### Target minimum direct gap within crystals that contain aluminium

The question is which of 13 crystals that contain aluminium reaches a minimum direct gap of 0.695 eV, within 0.080 eV. Candidates are calculated one after another using rVV10 in VASP 6.6.1.

Known formation energy of the candidates, taken from earlier calculations:

| candidate | structure | formation energy (eV/atom) |
|---|---|---|
| AlSb | zinc blende | −0.1750 |
| Mg2Al2Se5 | P-3m1 | −1.0217 |
| AlB3N4 | P-6m2 | −0.6750 |
| AlBN2 | Cm | −0.8558 |
| Al2PN | P-6m2 | −0.0652 |
| AlN | WC type | −0.6508 |
| GaAl3N4 | P-43m | −1.2671 |
| AlB5P6 | P-62m | 0.0340 |
| AlB3P4 | Amm2 | 0.1313 |
| AlB3As2N2 | Pmm2 | −0.0251 |
| AlGa2BN4 | Cm | −0.4031 |
| AlB3N4 | C2/m | −1.0240 |
| AlB5As6 | P-62m | 0.4304 |

Earlier results for crystals that contain aluminium show that those with a higher formation energy mostly have a smaller minimum direct gap. This guides the choice. GaAl3N4 is calculated first and gives 3.216 eV. The value lies above the target. A higher formation energy is called for, and AlB5As6, at 0.4304 eV/atom, gives 0.611 eV. Since the value is too low, AlB3P4 is tried next for its lower formation energy of 0.1313 eV/atom. It gives 0.716 eV. That matches the target of 0.695 eV within the tolerance. Search done after three runs.